# Identifying, among crystals of three elements, a crystal with a given longitudinal speed of sound

Which of 12 crystals of three elements comes to a longitudinal speed of sound of 4.5 km/s, within 0.2 km/s, was determined through successive PET-OMAD-S calculations in UPET, one candidate per run.

The table below gives the known mean atomic mass of every candidate.

```
candidate,mean atomic mass (u)
Al5GaN6 (C2/m),24.06
Mo3PC2 (R32),57.14
Cs3KCl4 (Pm-3m),72.45
GaInSe2 (Pmn2_1),85.62
Al2CS (P3m1),24.51
Ta5Sb3As (Cm),149.44
Al2PN (P3m1),24.74
K3SbS3 (R3c),47.89
TiCoSi (Pnma),44.96
Y3PbS4 (Pm-3m),75.27
Zn3TeS2 (I-4m2),64.64
HfMoSi (Fmmm),100.84
```

The choice was guided by earlier results for crystals of three elements, in which a higher mean atomic mass usually accompanied a lower longitudinal speed of sound. The search begins with Al2CS, which gives 8.2 km/s. Too high a value calls for a higher mean atomic mass, so Y3PbS4, with 75.27 u, follows and gives 4.6 km/s. Its result meets the target of 4.5 km/s within the tolerance, which identifies it as the crystal sought.